This search runs through 10 crystals of space group Cm to find a band gap of 1.434 eV, allowing 0.040 eV. Calculations with HSE06@PBE in GPAW 26.7.0 are done for one crystal at a time. Prior to the calculations, each structure was relaxed using r2SCAN+D3(BJ).

For all candidates, the mean atomic mass is known in advance. The values are as follows.

| candidate | mean atomic mass (u) |
|---|---|
| W3TeSe2S3 | 103.69 |
| Sb6Te4Se4S | 105.93 |
| HfPtSnS6 | 76.07 |
| W2SeS3 | 90.47 |
| BiSb3Te3S3 | 105.32 |
| W2TeSe2S | 114.21 |
| WSeS | 98.29 |
| Ga3In3Te4Se2 | 101.83 |
| Mo4Se5S3 | 72.90 |
| Bi3SbS6 | 94.11 |

Among crystals of space group Cm, a higher mean atomic mass has mostly gone with a smaller band gap in earlier results. The choice of candidates follows this.

The first candidate is W2TeSe2S. Its band gap comes out as 1.250 eV. Since the value is too low, the search moves to a lower mean atomic mass. Sb6Te4Se4S, with 105.93 u, gives 0.428 eV. Sb6Te4Se4S does not follow the expected trend, since its result lies further from the target. The mean atomic mass is not the only influence. The search is continued. To raise the value, a candidate with a lower mean atomic mass is taken: HfPtSnS6, at 76.07 u. The result is 1.976 eV. Joining the last two results by a straight line gives a mean atomic mass of about 86.52 u for the target. W2SeS3, whose mean atomic mass is 90.47 u, is the nearest remaining choice and gives 1.433 eV. The result matches the target of 1.434 eV within the tolerance. This crystal is the one looked for.